**Finding a crystal with a given maximum zone-centre phonon frequency without LO shift among crystals with the cubic perovskite structure**

Among 15 crystals with the cubic perovskite structure, we look for one with a maximum zone-centre phonon frequency without LO shift of 654.94 cm⁻¹ ± 20.00 cm⁻¹. Candidates are calculated one by one with PET-OMAD-S in UPET 0.3.1. The mean nearest-neighbour distance of every candidate is known from earlier calculations and listed below.

| candidate | mean nearest-neighbour distance (Å) |
|---|---|
| NaZnF3 | 2.16 |
| YAlRh3 | 2.41 |
| TlPbBr3 | 3.15 |
| KCdCl3 | 2.79 |
| CsCaH3 | 2.46 |
| BaSnO3 | 2.23 |
| RbPbI3 | 3.38 |
| PbZrO3 | 2.24 |
| SrSnO3 | 2.20 |
| LaGaSe3 | 2.69 |
| SiPbO3 | 2.01 |
| KZnF3 | 2.19 |
| CaWO3 | 2.13 |
| KMgCl3 | 2.67 |
| BaTiO3 | 2.15 |

In earlier results on crystals with the cubic perovskite structure, the maximum zone-centre phonon frequency without LO shift was mostly lower for those with a larger mean nearest-neighbour distance. This trend guides the choice.

The first calculation, for RbPbI3, gives a maximum zone-centre phonon frequency without LO shift of 79.06 cm⁻¹.

The value is too low. Moving to a smaller mean nearest-neighbour distance, we take CsCaH3, whose mean nearest-neighbour distance is 2.46 Å, and obtain 1054.65 cm⁻¹.

By a linear estimate, the target corresponds to a mean nearest-neighbour distance of about 2.84 Å. The next candidate is KCdCl3, nearest at 2.79 Å, which gives 255.26 cm⁻¹.

A straight line through the last two results puts the target at a mean nearest-neighbour distance of about 2.63 Å. Of the remaining candidates, KMgCl3 comes nearest (2.67 Å) and gives 292.16 cm⁻¹.

The search ends without a match. Based on the results so far and the rule guiding the search, the wanted crystal should have a mean nearest-neighbour distance between 2.46 Å and 2.67 Å, but none of the untried candidates falls in that range. The closest result was that of KMgCl3, at 292.16 cm⁻¹.